Identifying a crystal with a chosen surface energy among films that contain cadmium

We search 14 films that contain cadmium for one with a surface energy of 0.644 J/m² to within 0.020 J/m², computing each candidate in turn with PET-MAD-S 1.6+D3(BJ) in UPET 0.3.1. For each candidate, the mean nearest-neighbour distance is known from earlier calculations and is listed below.

```
candidate        crystal structure    film  mean nearest-neighbour distance (Å)
ZnCd2Te3(11-20)               P3m1   6.9 Å                               2.6915
Cd2PCl(11-20)                 P3m1   8.6 Å                               2.4901
Cd4SeS3(010)                    Cm   6.4 Å                               2.4929
Cd2HgTe2S(010)                Imm2   6.7 Å                               2.6539
CdHgTeS(11-20)                P3m1   6.7 Å                               2.5375
CdSnAs2(110)                 I-42d   8.7 Å                               2.5932
Zn4CdSe4S(100)                Imm2   4.0 Å                               2.3482
CdHg4Te5(11-20)                R3m   9.2 Å                               2.7733
Cd3Hg2SeS4(100)              I-4m2   4.2 Å                               2.4743
Cd4HgTe4Se(100)               Imm2   9.1 Å                               2.7170
Cd5HgS6(010)                    Cm  12.6 Å                               2.4858
ScInCdO4(11-20)                R3m   5.1 Å                               2.0433
Zn2CdS3(100)                 I-4m2   7.9 Å                               2.3136
CdSiN2(11-20)                  R3m   6.3 Å                               1.8039
```

Among films that contain cadmium, previous calculations indicate that those with a larger mean nearest-neighbour distance tend to have a lower surface energy. The search uses this trend.

First, CdSiN2(11-20) is calculated, yielding 0.754 J/m². To lower the result, the search moves to a larger mean nearest-neighbour distance with ScInCdO4(11-20) (2.0433 Å), which gives 1.397 J/m². The rule of thumb fails for ScInCdO4(11-20), whose result moved away from the target. The mean nearest-neighbour distance alone does not decide the outcome. To lower the result, the search moves to a larger mean nearest-neighbour distance with CdHg4Te5(11-20) (2.7733 Å), which gives 0.313 J/m². A linear estimate from the last two results places the target near a mean nearest-neighbour distance of 2.5504 Å. The closest remaining candidate, CdHgTeS(11-20) at 2.5375 Å, yields 0.304 J/m². CdHgTeS(11-20) departs from the rule of thumb, as its result lies further from the target. Factors beyond mean nearest-neighbour distance play a role. To raise the result, the search moves to a smaller mean nearest-neighbour distance with Zn2CdS3(100) (2.3136 Å), which gives 0.637 J/m². With the target of 0.644 J/m² met, this crystal is the one sought, found after five runs.